This page records a search for the share of Mo replaced by Ta at which the mean nearest-neighbour distance of MoN (WC type) comes to 2.229 Å, with a tolerance of 0.002 Å. All runs use r2SCAN in VASP 6.6.1. The runs are restricted to 0, 33.3, 66.7 and 100 %. No other settings can be used.

The search begins with a run at 0 %, giving 2.182 Å. With the first run at the end of the available range and its result too low, the search can only move one way. Next is 33.3 %, which gives 2.192 Å. The last step went the right way but not far enough, so the next run is at 66.7 %, further on. It gives 2.205 Å. Since the last step fell short of the target while moving the right way, we continue to 100 %. The result is 2.229 Å. This meets the target of 2.229 Å within the tolerance, so no further runs are needed.